The goal: among 15 crystals of space group R3m, find an effective hole mass of 0.289 mₑ. Within 0.050 mₑ is fine. The effective hole mass comes from PBEsol, run in VASP 6.6.1, candidate by candidate. The table below shows the band gap for each candidate. We have these from earlier calculations.

```
candidate     band gap (eV)
MgZnCd3Te5              0.8
Mg3Cd2Te2Se3            0.5
AlGaB2N4                2.6
Sc4TeSeC2               0.4
NaPCO                   2.5
Sr4GeTe4Se              0.9
AlIn4P5                 0.9
Al3InAs4                0.9
GePbTeSe                0.4
GePbTeS                 0.4
YAsO3                   4.1
Zn3CdSe3S               1.1
Al2B3N5                 2.6
Al5Sb3AsP               0.3
AlIn6As2P5              0.3
```

For crystals of space group R3m, a larger band gap mostly goes with a larger effective hole mass. That is what earlier results show. So it guides our choice.

1. We start with YAsO3. Its effective hole mass comes out at 2.258 mₑ.
2. The value is too high, so we move to a smaller band gap. We take AlIn6As2P5 (0.3 eV) and get 0.105 mₑ.
3. Linear estimate: a band gap of about 0.6 eV. Closest remaining: Mg3Cd2Te2Se3, at 0.5 eV. Value: 0.305 mₑ.

That is within the tolerance of the target. So we have found it, after three runs.